Among 16 films that contain arsenic, we search for one whose ionisation energy is 4.959 eV within 0.090 eV. The candidates are calculated one by one with PBEsol, using the unnamed code.

The table below gives the mean nearest-neighbour distance for each candidate, taken from earlier calculations.

| candidate | crystal structure | film | mean nearest-neighbour distance (Å) |
|---|---|---|---|
| CuSiAsS(11-20) | R3m | 9.4 Å | 2.21 |
| CdGeAs2(110) | I-42d | 16.8 Å | 2.47 |
| Al4GaAs5(010) | Cm | 8.0 Å | 2.43 |
| CsCd4As3(11-20) | R-3m | 9.0 Å | 2.76 |
| In2SbAs(11-20) | R3m | 11.1 Å | 2.67 |
| Sr2ZnAsP(110) | Cmc2_1 | 4.1 Å | 2.56 |
| KHgAs(11-20) | P6_3/mmc | 4.5 Å | 2.73 |
| In4AsP3(11-20) | P3m1 | 6.3 Å | 2.54 |
| Ga5Sb3AsP(100) | – | 8 Å, P at the surface | 2.48 |
| Al2GaAs2P(11-20) | P3m1 | 7.9 Å | 2.39 |
| AlInSbAs(11-20) | P3m1 | 8.6 Å | 2.54 |
| Al2Ga3As5(11-20) | R3m | 8.0 Å | 2.43 |
| AlIn4As2P3(11-20) | R3m | 4.2 Å | 2.46 |
| Al5SbAs3P(11-20) | R3m | 6.1 Å | 2.44 |
| GaInAsP(010) | Cm | 6.1 Å | 2.43 |
| Ga2InSb2As(11-20) | P3m1 | 4.3 Å | 2.55 |

In films that contain arsenic, as earlier results show, the ionisation energy mostly decreases as the mean nearest-neighbour distance becomes larger. This served as our guide in the search.

For AlIn4As2P3(11-20), the first candidate, the calculated ionisation energy is 5.405 eV. The result is above the target. We therefore pick In4AsP3(11-20), whose mean nearest-neighbour distance is larger at 2.54 Å, and obtain 5.438 eV. The result for In4AsP3(11-20) moved away from the target, against the rule of thumb, so the mean nearest-neighbour distance is not all that counts. We continue the search. To bring the value down, we take In2SbAs(11-20), which has a larger mean nearest-neighbour distance (2.67 Å). This gives 4.684 eV. The next candidate is chosen with a straight line through the last two results, which meets the target at a mean nearest-neighbour distance of about 2.62 Å. This is closest to Sr2ZnAsP(110) (2.56 Å), which gives 3.183 eV. Sr2ZnAsP(110) did not behave as the rule of thumb predicts, so the mean nearest-neighbour distance is not all that counts. The search continues from here. Since the value is too low, the next choice is Ga2InSb2As(11-20), with a smaller mean nearest-neighbour distance of 2.55 Å. Its result is 4.969 eV. This is the crystal we were looking for, so the search ends here.